This entry tracks the search for the pressure that brings the band gap of LiAg3H4F8 (R-3m) to 1.70 eV, within 0.01 eV, using PBEsol calculations in Quantum ESPRESSO. Keep in mind that results exist only at 0, 1.5, 3 and 6 GPa.

The first run, at 6 GPa, gives 1.66 eV. At the end of the range, the first run gave a value that is too low. That leaves settings on one side only. Next is 3 GPa, which gives 1.70 eV. The run at 3 GPa gives 1.70 eV, close enough to 1.70 eV. That took two runs in total.